The task is to pick from 11 crystals that contain oxygen the one whose band gap is 3.16 eV, to within 0.08 eV. Each candidate in turn is calculated with HSE06, using the unnamed plane-wave code. The candidates and their known mean atomic mass are as follows.

```
candidate	structure	mean atomic mass (u)
CdAl2O4	spinel	33
MgO	CsCl type	20
CaO	zinc blende	28
LaAlO3	cubic perovskite	43
SrO	rock salt	52
KTaO3	cubic perovskite	54
MgO	wurtzite	20
PbO	P4/nmm	112
TeO2	P2_12_12_1	53
SiO2	P3_221	20
BaO	CsCl type	77
```

A guide for crystals that contain oxygen: when the mean atomic mass is higher, the band gap is mostly smaller. Earlier results show this. SrO is tried first. Its band gap is 4.79 eV. This lies above the target. We move to a higher mean atomic mass and pick BaO (77 u). It gives 3.17 eV. This is the crystal we looked for.